Matching a desired effective electron mass across crystals of space group P3m1

The question here is which of 9 crystals of space group P3m1 has an effective electron mass of 0.33 mₑ, within 0.01 mₑ, with the effective electron mass calculated for one candidate at a time at the PBE level in FLEUR. The crystal structures used here had previously been relaxed with PBEsol. Previous calculations have established the minimum direct gap for each candidate, and the table that follows gathers these results.

| candidate | minimum direct gap (eV) |
|---|---|
| YGaN2 | 1.173 |
| MgCdHgSe3 | 0.306 |
| MgCd2Te3 | 1.148 |
| MgCdHgTe3 | 0.383 |
| CuSbS2 | 0.379 |
| CuAgCl2 | 0.410 |
| Al2SbAs | 0.334 |
| SiC5 | 3.151 |
| Al3AsP2 | 2.415 |

Among crystals of space group P3m1, earlier results indicate that a larger minimum direct gap mostly goes together with a larger effective electron mass, which served as a guide in selecting the next candidate.

The search starts with MgCd2Te3, for which the calculation gives 0.10 mₑ. Since the target is undershot, the next candidate is SiC5, whose minimum direct gap is larger at 3.151 eV, and it returns 0.43 mₑ. The linear estimate points to a minimum direct gap of about 2.544 eV, and among the crystals still available Al3AsP2, at 2.415 eV, lies closest. It gives 0.33 mₑ. This value matches the target of 0.33 mₑ within the tolerance, so this crystal is the one sought.